Selecting from crystals that contain sulfur by effective electron mass

The effective electron mass is to be 0.74 mₑ, within 0.03 mₑ, for one of 13 crystals that contain sulfur. Candidates are calculated singly with rVV10, using the unnamed code. The candidates and their band gaps, as found in earlier calculations, are given in the table.

```
candidate    structure  band gap (eV)
Pb2SO           Pmc2_1           0.78
Si3GeS8          I-42m           0.96
Th2Se3S3            Pm           1.35
HfPtS4            P2/m           0.68
GaInSeS2        Cmc2_1           0.94
Ga2S5             C2/m           1.23
Pt3SnS8          P-3m1           0.53
Al2Bi2Te3S3         Pm           0.41
BeSnS2           P-6m2           1.22
Si2TeS3             Cm           1.48
W2MoS6            P3m1           0.78
SiTeS             Ima2           0.64
CS2               Pnma           2.57
```

We are guided by earlier results for crystals that contain sulfur: where the band gap is larger, the effective electron mass is mostly larger as well.

1. The first candidate is HfPtS4. Its effective electron mass comes out at 0.43 mₑ.
2. Since the value falls short of the target, we choose a larger band gap: Ga2S5 (1.23 eV), which gives 0.29 mₑ.
3. Against expectation, Ga2S5 moved away from the target. The band gap is therefore not decisive on its own. The search continues. Since the value falls short of the target, we choose a larger band gap: Si2TeS3 (1.48 eV), which gives 0.76 mₑ.

The result agrees with the target of 0.74 mₑ within the tolerance, so this is the crystal sought.